**Adjustment of share of La replaced by Y to obtain a prescribed density for La2O3 (P-3m1)**

The target is a density of 6.252 g/cm³ for La2O3 (P-3m1), with an accepted deviation of 0.060 g/cm³. The required share of La replaced by Y is found from a series of PBEsol calculations in VASP. Only the settings 0, 25, 50, 75 and 100 % are available for runs.

The search is started at 0 %, where 6.788 g/cm³ is found. Because the first run was placed at the end of the available range and its value was too high, the search is restricted to the settings on one side. The next run uses 50 %, and 6.237 g/cm³ is obtained. This result is accepted as within the tolerance, and the search is concluded. For a result of exactly 6.252 g/cm³, interpolation between the runs gives a setting of approximately 48.6 %.